Here is a search problem. Which of these 13 crystals of two elements has a mean nearest-neighbour distance of 2.283 Å to within 0.030 Å? We answer it with the unnamed code at the LDA+SOC level, one candidate after another.

The candidates and their known mean atomic mass are as follows.

```json
[
  {"candidate": "ScSe", "structure": "rock salt", "mean atomic mass (u)": 61.96},
  {"candidate": "Y2Se3", "structure": "P-3m1", "mean atomic mass (u)": 82.95},
  {"candidate": "PtPb2", "structure": "fluorite", "mean atomic mass (u)": 203.16},
  {"candidate": "MoC", "structure": "zinc blende", "mean atomic mass (u)": 53.98},
  {"candidate": "AlPt3", "structure": "I4/mcm", "mean atomic mass (u)": 153.06},
  {"candidate": "InP", "structure": "zinc blende", "mean atomic mass (u)": 72.90},
  {"candidate": "TiC", "structure": "zinc blende", "mean atomic mass (u)": 29.94},
  {"candidate": "ScN", "structure": "rock salt", "mean atomic mass (u)": 29.48},
  {"candidate": "WSi2", "structure": "I4/mmm", "mean atomic mass (u)": 80.00},
  {"candidate": "SnC", "structure": "zinc blende", "mean atomic mass (u)": 65.36},
  {"candidate": "TaPd", "structure": "P4/nmm", "mean atomic mass (u)": 143.69},
  {"candidate": "TaC", "structure": "zinc blende", "mean atomic mass (u)": 96.48},
  {"candidate": "NbC", "structure": "zinc blende", "mean atomic mass (u)": 52.46}
]
```

To choose the next candidate, we use a trend from earlier results for crystals of two elements: where the mean atomic mass is higher, the mean nearest-neighbour distance is mostly larger too.

Starting with MoC, we get 2.000 Å.

Being below the target, the result points to a higher mean atomic mass. For TaC (mean atomic mass 96.48 u), the calculation gave 2.060 Å.

Since the result is too low, TaPd comes next. Its mean atomic mass of 143.69 u is higher. The calculation gives 2.663 Å.

The search ends without finding a suitable crystal. By our rule and the values computed so far, the mean atomic mass should lie between 96.48 u and 143.69 u, yet none of the remaining candidates falls there. The closest result was for TaC, which gave 2.060 Å.